We look for a band gap of 2.009 eV, to within 0.200 eV, among 15 crystals that contain potassium, calculating the candidates one by one with PBEsol in Elk. For every candidate we already know the mean atomic mass, given in the following table.

| candidate | structure | mean atomic mass (u) |
|---|---|---|
| K2LaYTe4 | C2/m | 102.1 |
| KScO2 | R-3m | 29.0 |
| KI | CsCl type | 83.0 |
| K4H3F | Pm-3m | 22.3 |
| KH | rock salt | 20.1 |
| K2LaLuTe4 | C2/m | 112.8 |
| KYO2 | R-3m | 40.0 |
| KAgCl2 | Cm | 54.5 |
| KNa2Bi | Heusler | 73.5 |
| KNa2AgO2 | I4mm | 37.5 |
| KCuTe | P6_3/mmc | 76.7 |
| KCdSb | P4/nmm | 91.1 |
| KSnP | P6_3mc | 62.9 |
| KCl | CsCl type | 37.3 |
| KSnAs | P6_3mc | 77.6 |

Among crystals that contain potassium, a higher mean atomic mass has mostly gone together with a smaller band gap in earlier results. This helps us decide which candidate to try.

The first candidate is KH, and its band gap comes out as 3.251 eV.

That is too high, so next comes a crystal with a higher mean atomic mass: KYO2, whose mean atomic mass is 40.0 u. It gives 3.974 eV.

With KYO2, the result went away from the target, contrary to the rule of thumb. Clearly the mean atomic mass is not the whole story, but we continue. To bring the result down, we choose KCuTe, whose mean atomic mass is higher at 76.7 u. The calculation gives 0.648 eV.

A straight line through the last two results puts the target at a mean atomic mass of about 61.7 u. Of the candidates left, KSnP comes nearest (62.9 u), and it gives 0.895 eV.

Too low, so we move to a lower mean atomic mass and try KAgCl2 (54.5 u). Its result is 1.967 eV.

This crystal meets the target of 2.009 eV within the tolerance, which ends the search after five runs.